Task: determine the biaxial strain in the (100) plane for which the density of BaSn2PbO6 (Amm2) equals 8.39 g/cm³ to within 0.03 g/cm³, using r2SCAN calculations in VASP. The available settings are -4.5, -3, -1.5 and 0 %. Runs cannot be performed anywhere else.

A first calculation at 0 % yields 8.06 g/cm³.
So far the result is too low, and stretching a crystal usually lowers its density. This points to -3 %, where we obtain 8.40 g/cm³.
This is within the tolerance of the target, so the search ends here.
Exactly 8.39 g/cm³ corresponds, by interpolation, to about -2.91 %.